# The pressure that gives Nb3Mo3C4 (P4mm) a chosen lattice parameter c

At which pressure does the lattice parameter c of Nb3Mo3C4 (P4mm) reach 12.50 Å? A deviation of 0.01 Å is allowed. The runs use r2SCAN in VASP. The settings at which a calculation may be performed are restricted to 0, 2.5, 5 and 7.5 GPa.

The first run is at 0 GPa. It gives 12.53 Å. So far the result was too high. It is known that pressure usually shortens the lattice parameters. That pointed to 2.5 GPa as the next setting. The run gave 12.49 Å. The value is close enough to the target. No further runs are needed. An interpolation between the runs gives a setting of about 1.88 GPa for exactly 12.50 Å.